This search looks for the pressure that gives H4C9N2O (C2/m) a minimum direct gap of 1.46 eV, within 0.01 eV. Each run is a calculation with rVV10 in the unnamed code. Runs were possible at a fixed set of values, namely 0, 0.5, 1, 1.5 and 2 GPa.

A first run at 2 GPa returns 1.35 eV. Starting at one end of the range gave a value below the target. The search can now only go in one direction. It continues with 1 GPa. The result there is 1.40 eV. A straight line through the last two runs reaches the target at about -0.20 GPa. The nearest available setting is 0 GPa, which gives 1.47 eV. That is within the tolerance, so the search ends here.